**A target transverse speed of sound among crystals of space group Pc**

Among 13 crystals of space group Pc, we search for one whose transverse speed of sound is 2.42 km/s within 0.10 km/s. The candidates are calculated one by one with MACE-MPA-0, using MACE 0.3.16.

The table below gives the mean nearest-neighbour distance for each candidate, taken from earlier calculations.

```
candidate,mean nearest-neighbour distance (Å)
Zn2SiGeAs4,2.4256
Y3InO6,2.2232
HfTiS4,2.4781
Cd2GeSnAsP3,2.4650
Zn2SiGeN4,1.8656
Zn2SiGeSb4,2.6272
SnSiO4,1.7454
InAgTeSe,2.7032
In4As3P,2.6276
HfVS4,2.4371
Na2BeSiO4,1.8211
Mn2Fe2CoNiPt2,2.5315
LuTaO4,1.9686
```

In crystals of space group Pc, as earlier results show, the transverse speed of sound mostly decreases as the mean nearest-neighbour distance becomes larger. This served as our guide in the search.

Our first candidate, LuTaO4, gives a transverse speed of sound of 2.59 km/s. Since the value is too high, the next choice is Zn2SiGeAs4, with a larger mean nearest-neighbour distance of 2.4256 Å. Its result is 2.49 km/s. This crystal is the one the search was after. Finding it took two runs in total.